Here we search 11 crystals of space group P2/m for a bulk modulus of 188 GPa, allowing 4 GPa either way. Every calculation is a MACE-MPA-0 run in MACE, made for one candidate before moving on.

Earlier calculations have provided the volume per atom for every candidate. These are collected in the following table.

| candidate | volume per atom (Å³) |
|---|---|
| RbLaMg4As4 | 26.13 |
| Fe3Co2Ni | 11.70 |
| Co5Si3Ge2 | 11.09 |
| Al8CoNi4Pt | 13.62 |
| MnRhP4 | 13.96 |
| TiMo3N4 | 9.96 |
| Ti3GeO8 | 10.44 |
| SiGe2SnO8 | 9.99 |
| CaAl2C2 | 14.70 |
| TiTaNi2Si4 | 13.59 |
| Mg4SiSnO8 | 10.41 |

Earlier results for crystals of space group P2/m show that those with a larger volume per atom mostly have a lower bulk modulus. We use this to guide the choice.

Take Al8CoNi4Pt first. Its calculated bulk modulus is 145 GPa. Too low, so a smaller volume per atom is wanted. We take Co5Si3Ge2 (11.09 Å³), which yields 202 GPa. A straight line through the last two results puts the target at a volume per atom of about 11.71 Å³. Of the candidates left, Fe3Co2Ni (11.70 Å³) comes nearest, and it gives 191 GPa. With this result we have found the crystal sought, and the search ends.